# The biaxial strain in the (0001) plane that gives Zn2Cd4Se3S3 (P3m1) a chosen density

The task is to find the biaxial strain in the (0001) plane that brings the density of Zn2Cd4Se3S3 (P3m1) to 5.05 g/cm³, within 0.01 g/cm³. Each run uses Stillinger-Weber in LAMMPS. Runs are possible at -0.75, 0, +0.75 and +1.5 % only.

A first run at -0.75 % returns 5.21 g/cm³.

The value so far is too high. Since stretching a crystal usually lowers its density, the search moves to +0.75 %, which gives 5.10 g/cm³.

A straight line through the two latest results meets the target near +1.43 %. The closest available setting is +1.5 %, which gives 5.05 g/cm³.

The value falls within the tolerance of the target, which ends the search.

The table that follows collects the runs described above in chronological order.

```
strain (%),density (g/cm³)
-0.75,5.21
0.75,5.10
1.5,5.05
```